Target: a band gap of 2.486 eV (tolerance 0.100 eV) among 10 crystals of three elements. I run revPBE+D3(BJ) in CP2K 2026.2 on one candidate after another. The mean atomic mass is already known for every candidate:

```
candidate,mean atomic mass (u)
Cd2As2O7 (C2/m),44
In2SbP (R3m),96
Ge2N2O (Cmc2_1),38
GePb4C3 (P-4m2),117
GaCuTe2 (I-42d),97
InPbTe2 (P4/mmm),144
CsBC7 (Amm2),25
Cd5TeSe4 (I-4m2),101
KNO2 (Cm),21
CsAuBr3 (I4/mmm),114
```

My choice follows earlier results for crystals of three elements, in which a higher mean atomic mass mostly came with a smaller band gap.

Run 1 is In2SbP, giving 0.000 eV.

That is below the target. I move to a lower mean atomic mass and take KNO2 (21 u), which gives 2.522 eV.

It matches 2.486 eV within the tolerance, so this is the crystal I wanted.